### Tuning the volume per atom of Pt (fcc) by share of Pt replaced by Au

The target is a volume per atom of 17.9 Å³ for Pt (fcc), with a tolerance of 0.1 Å³. The setting varied is the share of Pt replaced by Au. Each run uses EAM in LAMMPS 22 Jul 2025. Calculations could be carried out at 0, 25, 75 and 100 % and at no other settings.

A first calculation at 75 % returns 17.2 Å³.

The value falls short of the target. A second run at 0 % is needed to find the direction. It yields 15.7 Å³.

The last step went the wrong way. The next run is at 100 %, on the other side. It gives 17.9 Å³.

The tolerance is met, and the search stops after three runs.